# Biaxial strain in the (10-10) plane and the volume per atom of SiC (wurtzite)

Question: at which biaxial strain in the (10-10) plane does the volume per atom of SiC (wurtzite) reach 10.193 Å³, within 0.020 Å³? Calculations with PET-OMat-S+D3(BJ) in UPET answer it. Only the following settings are available: -1, -0.5, 0, +0.5 and +1 %.

The first run is at 0 %. It gives 10.274 Å³. Because stretching a crystal usually gives it more volume and the current value is too high, the next setting to try is −1 %. This yields 10.100 Å³. A straight line through the last two runs reaches the target at about −0.47 %. The nearest available setting is −0.5 %. It gives 10.187 Å³. This lies within the tolerance. The search ends.